Tuning the density of PdIr2 (I4/mmm) by strain along [001] under uniaxial stress

We search for the strain along [001] under uniaxial stress that brings the density of PdIr2 (I4/mmm) to 19.61 g/cm³ ± 0.02 g/cm³, using SCAN in VASP 6.6.1. The accessible settings are limited to -4.5, -3, -1.5 and 0 %.

The search begins at 0 %, with a result of 19.39 g/cm³. Because stretching a crystal usually lowers its density, a value that is too low points to −1.5 % as the next setting. That run gives 19.50 g/cm³.

A linear estimate from the last two points gives about −3.0 %. The closest setting available, −3 %, gives 19.60 g/cm³. The tolerance is met, and the search concludes.